The goal is a volume per atom of 14.91 Å³ for Al2PN (R3m), within 0.01 Å³. We change the strain along [11-20] under uniaxial stress and calculate the volume per atom with PBE+D3(BJ), using VASP 6.6.1. You can run the calculation at -0.5, 0, +0.5 and +1 %, but at no other setting.

Run 1 is at 0 %. We get 14.85 Å³.

So far the result is too low. We use a known fact here: stretching a crystal usually gives it more volume. This points to +1 %, which gives 14.91 Å³.

This is close enough to 14.91 Å³. We stop after two runs.